Using UPET with PET-MAD-S 1.6, a series of runs is made to locate the share of In replaced by Al at which the longitudinal speed of sound of In5Sb2As3 (Cm) matches 4.452 km/s to within 0.070 km/s. Only the settings 0, 20, 60, 80 and 100 % are available for these runs.

Starting at 100 % yields 5.194 km/s. The first run was made at one end of the range of settings, and its value came out too high. Only settings on one side of it therefore remain, so 80 % was run next, giving 4.787 km/s. The last two points, joined by a straight line, meet the target at around 64 %. Taking the nearest available setting, 60 %, the result is 4.471 km/s. With this the target of 4.452 km/s is met to within tolerance, and no further runs are needed.